# Screening crystals that contain germanium for a target band gap

We sought which of 14 crystals that contain germanium has a band gap of 6.994 eV, within 0.200 eV, calculating the band gap one candidate at a time with G0W0@PBE in VASP 6.6.1. The crystal structures used in these calculations had previously been relaxed at the PBEsol level.

The mean atomic mass of each candidate, which was already known, is listed in the following table.

<table>
<tr><th>candidate</th><th>structure</th><th>mean atomic mass (u)</th></tr>
<tr><td>TiGeO4</td><td>P6_3mc</td><td>31</td></tr>
<tr><td>SiGeSnPbO8</td><td>P2</td><td>46</td></tr>
<tr><td>CsTlGe2Cl6</td><td>P4/mmm</td><td>70</td></tr>
<tr><td>GeO2</td><td>I-42d</td><td>35</td></tr>
<tr><td>GeSnO4</td><td>C2</td><td>43</td></tr>
<tr><td>Si7Ge</td><td>P-43m</td><td>34</td></tr>
<tr><td>MgGeN2</td><td>R-3m</td><td>31</td></tr>
<tr><td>Si2Ge3Sn</td><td>I-4m2</td><td>65</td></tr>
<tr><td>Si9Ge</td><td>I-4</td><td>33</td></tr>
<tr><td>GeSnO4</td><td>Pmn2_1</td><td>43</td></tr>
<tr><td>SiGe3</td><td>C2/m</td><td>61</td></tr>
<tr><td>GePbC2</td><td>P-4m2</td><td>76</td></tr>
<tr><td>MgGeSeS</td><td>R3m</td><td>52</td></tr>
<tr><td>Ca2Ge</td><td>antifluorite</td><td>51</td></tr>
</table>

Among crystals that contain germanium, a higher mean atomic mass has mostly gone with a smaller band gap in earlier results, and the choice of candidates is guided by this.

Calculated first, SiGe3 has a band gap of 0.809 eV. With the result below the target, we turned to TiGeO4, whose mean atomic mass of 31 u is lower, and found 6.976 eV. This crystal is therefore the one that was looked for, and the search ends after two runs.